**Target volume per atom: a search over crystals that contain oxygen**

Which of 13 crystals that contain oxygen has a volume per atom of 14.44 Å³, within 0.20 Å³? The volume per atom is calculated one candidate at a time with LDA in CP2K 2026.2. The table below gives the known mean atomic mass for each candidate.

```
candidate   structure  mean atomic mass (u)
Ni3Pb2O2         R-3m                  88.9
Si2CO6           C222                  18.2
Na2ZnSnO4         P-1                  36.8
KLaTiO4        P4/nmm                  41.4
Al2GaCu3O6       C2/m                  34.2
TiSnPb2O6        Pmm2                  67.7
CaTiO3            R-3                  27.2
MgGaInO4          R3m                  39.0
Zn2AlAgO4       I-42m                  41.2
La2SnPbO6         R-3                  70.0
Al3BiO6            C2                  38.6
Ca4As2O        I4/mmm                  46.6
ScAl3O6           R-3                  22.2
```

For crystals that contain oxygen, a higher mean atomic mass mostly goes with a larger volume per atom. The choice of candidate follows this.

We start with ScAl3O6, which gives 9.54 Å³.

To bring the value up, a crystal with a higher mean atomic mass is chosen. This is Ca4As2O (46.6 u), which gives 21.55 Å³.

Drawing a straight line through the last two results gives a mean atomic mass near 32.2 u. Next is Al2GaCu3O6, with 34.2 u. It gives 9.99 Å³.

Linear estimate: a mean atomic mass of about 39.0 u. Nearest candidate left: MgGaInO4, with 39.0 u. Result: 11.52 Å³.

The linear estimate for the mean atomic mass is about 48.2 u. KLaTiO4 comes closest among the remaining candidates, at 41.4 u. Result: 13.53 Å³.

The search stopped after five runs. According to the results and the search rule, the wanted mean atomic mass lies between 41.4 u and 46.6 u. No untried candidate has a mean atomic mass in this range. The closest result was 13.53 Å³, for KLaTiO4.